**Progress on finding a wanted surface energy among films that contain tungsten**

Our aim is a crystal with a surface energy of 2.63 J/m², within 0.10 J/m², among 11 films that contain tungsten. We calculate candidates one after the other with LDA in Quantum ESPRESSO 7.5.

Earlier calculations give the mean nearest-neighbour distance for each candidate, as the table lists.

| candidate | crystal structure | film | mean nearest-neighbour distance (Å) |
|---|---|---|---|
| WMoC2S2(010) | Cm | 5.6 Å | 1.89 |
| WAs(110) | I4_1md | 3.5 Å | 2.47 |
| WO2(100) | rutile | 9.9 Å | 1.93 |
| TaW3(110) | Fm-3m | 4.5 Å | 2.60 |
| WP(100) | Pnma | 8.5 Å | 2.42 |
| ReW2(001) | Fmmm | 13.2 Å | 2.65 |
| TiTaWMo(010) | Cmm2 | 9.1 Å | 2.67 |
| WMo(100) | Cmmm | 9.4 Å | 2.63 |
| MnW3(0001) | R-3m | 4.5 Å | 2.41 |
| WMo4(110) | I4/m | 4.9 Å | 2.54 |
| WPbO4(001) | I4_1/a | 11.6 Å | 1.91 |

The search relies on earlier results for films that contain tungsten, in which a larger mean nearest-neighbour distance mostly comes with a higher surface energy.

1. First we calculate WPbO4(001) and obtain 0.41 J/m².
2. To bring the value up, we take WP(100), a crystal with a larger mean nearest-neighbour distance of 2.42 Å. The result is 2.65 J/m².

This crystal is the one the search looks for, so it ends here.